Among 12 crystals of space group P3m1, the search looks for one with an estimated Vickers hardness of 5.1 GPa, within 0.1 GPa. Each candidate is calculated separately with MACE-MPA-0 in MACE. For each candidate, the bulk modulus is already known from earlier calculations:

```
candidate  bulk modulus (GPa)
AlIn2P2N                 81.5
Al2GaSbP2                74.0
AlGa2Sb3                 50.6
AlGaInSb3                46.1
In6Sb2P3N                56.9
Ga3AsP2                  77.5
InBP2                    70.4
In6AsP2N3                74.8
AlIn2As3                 56.3
Si5SnC6                 196.2
In3AsP2                  63.0
Al3AsP2                  92.6
```

In crystals of space group P3m1, the estimated Vickers hardness is mostly higher when the bulk modulus is higher, as earlier results show. The search uses this trend to pick candidates.

1. The first run, for In3AsP2, yields an estimated Vickers hardness of 3.9 GPa.
2. Too low. The next candidate, Al2GaSbP2, has a higher bulk modulus of 74.0 GPa and gives 5.2 GPa.

This crystal is the one that was looked for, and the search ends after two runs.